# Search over biaxial strain in the (0001) plane for a target maximum zone-centre phonon frequency without LO shift in SiO2 (P3_221)

Search log for SiO2 (P3_221): which biaxial strain in the (0001) plane gives a maximum zone-centre phonon frequency without LO shift of 1183 cm⁻¹, with a tolerance of 1 cm⁻¹? Each point is a non-SCC DFTB calculation in DFTB+ 25.1. Of all possible settings, only -1, 0, +1 and +2 % can be used in a run.

The search starts at 0 %, which gives 1178 cm⁻¹. The value lies below the target. Since one run cannot tell which direction helps, a second is made at −1 %, with 1174 cm⁻¹. Fitting a straight line to the last pair of runs points to about +1.2 %. At +1 %, the nearest setting on offer, the result is 1183 cm⁻¹. That is within tolerance, so the search stops here.

Runs so far, in chronological order:

| strain (%) | max. phonon at Γ, no LO shift (cm⁻¹) |
|---|---|
| 0 | 1178 |
| −1 | 1174 |
| 1 | 1183 |